Exercise: the pressure that gives ZrHf5N6 (P-6m2) a chosen mean nearest-neighbour distance

Problem: for ZrHf5N6 (P-6m2), which pressure brings the mean nearest-neighbour distance to 2.2687 Å within 0.0020 Å? Each trial is an r2SCAN calculation in GPAW 26.7.0. We may compute the crystal at 0, 4, 8 and 16 GPa and at no other setting.

Start at 8 GPa: the result is 2.2485 Å. So far the result is too low, and pressure usually brings the atoms closer together. This points to 4 GPa, which gives 2.2583 Å. By a straight line through the last two runs, the target lies at about −0.2 GPa. Running 0 GPa, the closest available, yields 2.2687 Å. This lies within the tolerance, so the search ends after three runs.

The complete sequence of runs is given in the table that follows.

\begin{tabular}{lr}
\hline
pressure (GPa) & mean nearest-neighbour distance (Å) \\
\hline
8 & 2.2485 \\
4 & 2.2583 \\
0 & 2.2687 \\
\hline
\end{tabular}